## Ti6Nb2Si7Ge (Pmmm): adjusting pressure to obtain a required volume per atom

The aim is to find the pressure at which Ti6Nb2Si7Ge (Pmmm) attains a volume per atom of 14.30 Å³ (tolerance 0.03 Å³). Calculations with PBEsol in GPAW are used to answer this. Only the settings 0, 2, 4 and 6 GPa are accessible to the calculations.

Starting at 0 GPa, the value obtained is 14.68 Å³. At this stage the result is too high. It is known that pressure lowers the volume per atom. The search therefore moves to 4 GPa, where the value is 14.29 Å³. This meets the target within the tolerance. The search concludes after two runs.